Which strain along [0001] under uniaxial stress gives SiC (R3m) the band gap I want

To find the strain along [0001] under uniaxial stress at which the band gap of SiC (R3m) comes to 2.18 eV, give or take 0.01 eV, I did a series of GFN1-xTB runs in tblite. All structures come from an earlier relaxation with PBE. I have -3.6, -2.4, -1.2 and 0 % to choose from when setting up runs, and nothing in between.

I began with −3.6 % and got 2.01 eV. Since the starting setting was already an extreme one and the result was too low, I could only move in one direction. The next run, with −2.4 %, gives 2.08 eV. Drawing a straight line through the last two results puts the target near −0.7 %. So next is −1.2 %, giving 2.13 eV. A straight line through the last two runs reaches the target at about 0.0 %. The nearest setting available is 0 %, which gives 2.18 eV. That is close enough to 2.18 eV, so I ended the search here.